Calculations with PBEsol in CP2K were used to find the biaxial strain in the (001) plane at which the density of K4Ag2BiAs (Amm2) is 4.28 g/cm³, within 0.01 g/cm³. There are no runs outside -1.5, 0, +1.5 and +3 %, so intermediate settings cannot be checked.

At 0 % the result is 4.20 g/cm³.
The value so far is too low. Since stretching a crystal usually lowers its density, the next setting to try is −1.5 %, which gives 4.28 g/cm³.
That is close enough to 4.28 g/cm³ to be within the tolerance, so no further runs are needed.